Which of these 12 crystals of space group P3m1 has a minimum direct gap of 2.15 eV, within 0.10 eV? I calculated the minimum direct gap one candidate at a time with PBE+SOC in SIESTA 5.4.2. Before these calculations, the structures had been relaxed with PBE.

The candidates, with their mean atomic mass, which is known already:

| candidate | mean atomic mass (u) |
|---|---|
| YGaN2 | 46.7 |
| ScAlN2 | 25.0 |
| RbLiSO | 35.1 |
| NaLiSO | 19.5 |
| GaAlN2 | 31.2 |
| Si3Ge5 | 55.9 |
| CsLiSO | 47.0 |
| ScGaN2 | 35.7 |
| GaSbN2 | 54.9 |
| AlInAsP | 61.9 |
| InAlN2 | 42.5 |
| AlBN2 | 16.5 |

Earlier results for crystals of space group P3m1 show that those with a higher mean atomic mass mostly have a smaller minimum direct gap. That guides which candidate to try.

Starting with AlBN2, the calculated minimum direct gap is 5.04 eV. Too high. Going to a higher mean atomic mass, I picked YGaN2 (46.7 u), which gives 1.03 eV. The last two results, joined by a straight line, point to a mean atomic mass of about 38.3 u. Among the candidates left, ScGaN2 is nearest, with 35.7 u, and gives 2.19 eV. Done. ScGaN2 comes out at 2.19 eV, within range of 2.15 eV. That took three runs.